For 16 crystals that contain oxygen, the question is which one has a mean nearest-neighbour distance of 2.1002 Å within 0.0200 Å. Runs use PBE with VASP 6.6.1, one crystal at a time.

Candidates listed with their known mean atomic mass:

| candidate | structure | mean atomic mass (u) |
|---|---|---|
| AlI3O9 | P6_3 | 42.4 |
| TiAg2MoO6 | P4/mmm | 45.6 |
| Li4Al3GaO8 | C2 | 19.2 |
| TiNbO4 | R-3m | 34.1 |
| MnPd6O8 | Fm-3m | 54.8 |
| Y4SbClO4 | C2/m | 57.7 |
| TiNb2WO8 | Pm | 45.5 |
| NbV2RuO8 | C2/m | 35.3 |
| Sr2TiSnO6 | Fm-3m | 43.8 |
| AlBiO3 | I4/mcm | 56.8 |
| Sr4MgZnB4O12 | C2/m | 30.7 |
| ZrHfNb2O8 | C2/m | 48.6 |
| TaAgO3 | cubic perovskite | 67.4 |
| Al2SiO5 | Pnnm | 20.3 |
| VO2 | Pnma | 27.6 |
| Mg3ZnO4 | Imma | 25.3 |

Within crystals that contain oxygen, earlier data link a higher mean atomic mass with a larger mean nearest-neighbour distance in most cases. This guides the choice, and the rule is not applied beyond crystals that contain oxygen.

1. The first candidate is VO2, with a mean nearest-neighbour distance of 1.7993 Å.
2. The next candidate, ZrHfNb2O8, has a higher mean atomic mass of 48.6 u and gives 2.0654 Å.
3. Linear estimate: a mean atomic mass of about 51.3 u. The nearest remaining candidate, MnPd6O8 (54.8 u), gives 2.0981 Å.

This crystal is the one that was looked for. No further candidates are checked.